We looked for the pressure at which the lattice parameter a of AgAuPd6Sn4 (P-3m1) comes to 4.5987 Å, give or take 0.0030 Å. All runs were done with PBE in Quantum ESPRESSO 7.5. Runs exist for 0, 1.5, 3 and 6 GPa and for no other settings.

A first calculation at 6 GPa comes out at 4.5607 Å.

The value so far is too low. Since pressure usually shortens the lattice parameters, the next setting to try is 1.5 GPa, which gives 4.6050 Å.

With the target between the values at 1.5 GPa and 6 GPa, the next run goes to 3 GPa and comes out at 4.5896 Å.

Between the neighbouring settings 1.5 GPa and 3 GPa the result passes the target of 4.5987 Å, but both miss it by more than the tolerance. So no setting fits. The closest one is 1.5 GPa, with 4.6050 Å, and a straight line between the two results crosses the target at about 2.1 GPa.